# Which of the crystals of space group C2/m that contain oxygen has the wanted density?

Here the question is which of 8 crystals of space group C2/m that contain oxygen reaches a density of 3.19 g/cm³, within 0.10 g/cm³. The candidates are calculated with MACE-MPA-0+D3(BJ) in MACE, one at a time. The table below gives the known mean atomic mass of each candidate.

| candidate | mean atomic mass (u) |
|---|---|
| HfTiO4 | 48.4 |
| La2YCu3O6 | 54.4 |
| K3GaO3 | 33.6 |
| Na2CO3 | 17.7 |
| Zn2As2O7 | 35.7 |
| Ce3SnO8 | 55.6 |
| Zn2GeSn2O8 | 43.8 |
| Y2ScAg3O6 | 53.5 |

The choice is guided by earlier results for crystals of space group C2/m that contain oxygen. In these, a higher mean atomic mass mostly comes with a higher density.

1. First we calculate Zn2As2O7 and obtain 4.84 g/cm³.
2. This is above the target. A lower mean atomic mass should help. Na2CO3 has a mean atomic mass of 17.7 u, and its result is 2.53 g/cm³.
3. As the value falls short of the target, a crystal with a higher mean atomic mass is chosen next. This is K3GaO3, at 33.6 u, and the result is 3.13 g/cm³.

This crystal therefore meets the target, and the search stops after three runs.